We want to know at which pressure the minimum direct gap of Mg5ZnO6 (Cmmm) comes to 3.92 eV, give or take 0.02 eV. The calculations were done with PBEsol in VASP. I should say that runs are possible at 0, 2.5, 5 and 7.5 GPa and at nothing in between.

The first run, at 7.5 GPa, gave 4.18 eV. Next comes 2.5 GPa, with a result of 3.93 eV. The reason for this choice is that the first run, at an end of the available settings, gave a value that was too high, which leaves only one side open. This result is close enough to 3.92 eV, so no further runs are needed. The search took two runs in total.